Sought: the biaxial strain in the (001) plane at which the in-plane stress of Ta2NbSi6 (C222) reaches −8.9 GPa, within 0.8 GPa. This is answered by calculations with PBE in VASP 6.6.1. Runs are restricted to the settings -2, -1, +1 and +2 %.

First, +2 % is tried, giving 7.3 GPa.

The value so far is too high. Since more stretching needs more tensile stress, +1 % was run next. It gave 3.9 GPa.

The last two runs, joined by a straight line, point to about −2.8 %. At −2 %, the nearest available, −9.0 GPa is obtained.

This is close enough to the target. The search was completed in three runs.